# Adjusting the biaxial strain in the (001) plane to set the volume per atom of BaTiO3 (Amm2)

We want to find the biaxial strain in the (001) plane at which BaTiO3 (Amm2) has a volume per atom of 13.36 Å³, give or take 0.04 Å³. The runs use PBE in GPAW 26.7.0. Keep in mind that calculations can be run only at -3, -2, -1 and 0 %, so the answer has to be one of these settings.

The search begins at 0 %, with a result of 13.47 Å³.

The result so far is too high, and stretching a crystal usually gives it more volume. On that basis the search continues with −1 %, which returns 13.27 Å³.

Neither −1 % nor 0 % gives a result within the tolerance, although the target of 13.36 Å³ lies between them and they are adjacent among the available settings. The closer of the two is −1 %, with 13.27 Å³. Drawing a straight line between their results gives an estimate of about −0.6 % for the target.